Among 11 crystals that contain sulfur, I looked for one with a volume per atom of 26.69 Å³, within 0.30 Å³, calculating one at a time with PBE+D4 in CP2K.

Here are the known values of the mean atomic mass for all the candidates.

```
candidate           mean atomic mass (u)
In2SeS (P-3m1)                     85.17
Al2SeS (P-6m2)                     41.25
ZnS (zinc blende)                  48.72
CdS (zinc blende)                  72.23
LaS (rock salt)                    85.48
As2S3 (C2/m)                       49.20
Mg3ZnS4 (P-6m2)                    33.32
BiSb3Te2Se2S2 (Cm)                105.15
GaInS2 (P-6m2)                     62.17
Se2S (C2)                          63.33
Cd2HgSeS2 (P3m1)                   94.75
```

The guide here was a trend from earlier results for crystals that contain sulfur, in which a higher mean atomic mass mostly comes with a larger volume per atom.

BiSb3Te2Se2S2 came first and gave 28.27 Å³.

Too high, so I picked LaS, whose mean atomic mass of 85.48 u is lower. Its result was 24.88 Å³.

Drawing a straight line through the last two points suggests a mean atomic mass of roughly 95.98 u. The closest remaining candidate is Cd2HgSeS2, at 94.75 u, which gave 26.89 Å³.

This one fits, and the search ended after three runs.